My question here is simple: what shear strain between [110] and [001] brings the minimum direct gap of GaAs (zinc blende) to 0.230 eV, give or take 0.010 eV? To find out, I ran PBEsol calculations in GPAW. The settings available to me were limited to 0, +1.5, +3 and +4.5 %.

I began with +1.5 %, which gives 0.319 eV. Since the value is too high and one run cannot show the direction, I added a run at +4.5 %. It gives 0.212 eV.

Since +1.5 % and +4.5 % bracket the target, the next run is at +3 %, in between. It gives 0.262 eV. Neither +3 % nor +4.5 % comes close enough, even though these neighbouring settings bracket the target of 0.230 eV. Of the two, +4.5 % gets nearer, with 0.212 eV. Drawing a straight line between their results, I estimate the target would be reached at about +4.0 %.